## CaTiO3 (I4/mcm): share of O replaced by S needed for a given band gap

Target: band gap of 0.936 eV for CaTiO3 (I4/mcm), within 0.100 eV. Setting to vary: share of O replaced by S. Calculations with r2SCAN+D3(BJ) in the unnamed code. Relaxation was done separately, with HSE06. We can compute at 0, 16.7, 50, 83.3 and 100 % and at no other settings.

Initial setting 83.3 %. Got 0.403 eV. Too low. Probe at 100 % to find the direction. It gives 0.167 eV. A line through the last two points hits the target near 46 %. Closest option is 50 %. Got 0.947 eV. Close enough to 0.936 eV. Search done after three runs.

The runs above, listed in order:

```
share replaced (%)  band gap (eV)
83.3                        0.403
100                         0.167
50                          0.947
```